**Which of the films with (100) faces has the wanted ionisation energy**

I looked for a crystal among 9 films with (100) faces with an ionisation energy of 6.307 eV within 0.090 eV, calculating one candidate at a time with PBE in SIESTA.

For each candidate, the band gap is known from previous calculations:

| candidate | crystal structure | film | band gap (eV) |
|---|---|---|---|
| LaNbSi2O8(100) | I-4m2 | 6.9 Å | 2.46 |
| Al2SbAs(100) | P-4m2 | 14.8 Å | 0.54 |
| SrCaTi2O6(100) | I-42m | 10.9 Å | 2.60 |
| AlGaO3(100) | C2/m | 5.9 Å | 2.89 |
| Al2GaAs3(100) | I-4m2 | 8.0 Å | 1.20 |
| ZrTiO4(100) | Pmma | 3.9 Å | 2.82 |
| LuYV2O8(100) | I-4m2 | 7.1 Å | 2.99 |
| MgZn2O3(100) | C2 | 4.8 Å | 2.01 |
| ZrO2(100) | P4_2/mnm | 7.4 Å | 3.44 |

Among films with (100) faces, a larger band gap has mostly gone with a higher ionisation energy in earlier results. That guided the choice here.

1. First candidate: LuYV2O8(100), giving 7.260 eV.
2. Too high. I moved to a smaller band gap with MgZn2O3(100) (2.01 eV), which gives 5.452 eV.
3. The linear estimate from the last two results is a band gap of about 2.47 eV. The closest remaining candidate is LaNbSi2O8(100), at 2.46 eV, giving 7.178 eV.

After three runs, I have stopped the search with nothing found. The results and the search rule put the band gap of the wanted crystal between 2.01 eV and 2.46 eV, with 6.307 eV as the aim, but no candidate left untried lies in that interval. The closest was MgZn2O3(100), with 5.452 eV.